For Ba2ZrTiO6 (P4/mmm), we want the biaxial strain in the (110) plane that gives a strain normal to the plane of 1.0 % within 0.2 %. Calculations with rigid-ion Morse in LAMMPS 22 Jul 2025 settle this. The set of possible settings is limited to -2, -1, +1 and +2 %.

We start at −2 % and obtain 1.8 %.
Because a crystal that is stretched in a plane usually gets thinner across it, a value that is too high calls for +1 % next. This run gives −0.8 %.
From the last two runs, a linear estimate places the target at about −1.1 %. At −1 %, the nearest available setting, we obtain 0.9 %.
This is within the tolerance, so the search ends here.